Finding the biaxial strain in the (0001) plane that gives PBr3 (P6_3) a chosen strain normal to the plane

This section searches for the biaxial strain in the (0001) plane that gives PBr3 (P6_3) a strain normal to the plane of -0.589 %, within 0.100 %, using r2SCAN+D3(BJ) in VASP. Calculations are available only at the following settings: -1, -0.5, +0.5 and +1 %.

At +1 %, the first calculation gives -1.222 %. The current value is too low. Since a crystal that is stretched in a plane usually gets thinner across it, the next setting has to lie on the side that corrects this, which is -0.5 %. It gives 0.622 %.

A linear estimate based on the last two runs points to about +0.49 %. At +0.5 %, the closest setting available, we obtain -0.618 %. With that, the target is reached within the tolerance and the workflow stops.